## Selecting from crystals of space group I4/mmm by transverse speed of sound

Among 9 crystals of space group I4/mmm, we look for a transverse speed of sound of 2.330 km/s, allowing 0.080 km/s. Candidates are calculated one after another with r2SCAN in the unnamed plane-wave code. For all candidates, the mean atomic mass is known in advance:

```
candidate	mean atomic mass (u)
La2Sb	133.2
Ta8Cr	166.6
HfTa3C4	96.2
Nb2W2C3	84.2
C	12.0
TiW2	138.5
NbGe2	79.4
TaGa3	97.5
Pt5Rh3	160.5
```

Among crystals of space group I4/mmm, a higher mean atomic mass has mostly gone with a lower transverse speed of sound in earlier results. We use this to pick candidates. The first result, for Ta8Cr, is 2.006 km/s. The value is too low, and Pt5Rh3, having a lower mean atomic mass of 160.5 u, is therefore examined. It gives 2.312 km/s. That matches the target of 2.330 km/s, so this is the crystal sought.